Finding the pressure that gives Si3N4 (P6_3/m) a wanted mean nearest-neighbour distance

At which pressure does the mean nearest-neighbour distance of Si3N4 (P6_3/m) reach 1.7305 Å, within 0.0008 Å? To answer this, calculations with PBEsol in VASP 6.6.1 are run at several settings. The settings available for the runs are limited to 0, 2.5, 5 and 7.5 GPa.

Starting at 0 GPa, we obtain 1.7365 Å.
The result up to this point is too high. It is known that pressure usually brings the atoms closer together, so the setting has to be shifted accordingly, and with 2.5 GPa the calculation gives 1.7309 Å.
That is within the tolerance around the target of 1.7305 Å, which brings the search to an end.